A search among crystals of three elements for a given volume per atom

It is asked which of 12 crystals of three elements has a volume per atom of 27.067 Å³, within 0.700 Å³. The volume per atom is calculated with LDA in CP2K 2026.2 for one candidate at a time.

For all candidates the mean atomic mass is known in advance. The values are given in the following table.

```
candidate         mean atomic mass (u)
MgCdTe2 (P-4m2)                     98
Mg5ZnSe6 (C2/m)                     55
Ga2PN (R3m)                         46
MoSnS4 (P-6m2)                      57
BiSbTe3 (P2_1/m)                   143
Cs4TiSe4 (P-43m)                    99
Sc6FeTe2 (P-62m)                    65
Hg3Se2S (Imm2)                     132
AlBP2 (P-4m2)                       25
AlAgTe2 (Amm2)                      98
Zr2CO (R-3m)                        53
Mg6SnSb (Amm2)                      48
```

Earlier results for crystals of three elements show that those with a higher mean atomic mass mostly have a larger volume per atom. This is used to guide the choice of candidates. The calculation is first performed for Zr2CO, yielding a volume per atom of 12.024 Å³. A crystal with a higher mean atomic mass is needed because the last value is too low. The choice falls on Hg3Se2S (mean atomic mass 132 u), which gives 26.966 Å³. This crystal is therefore the one that was sought, and the search ends.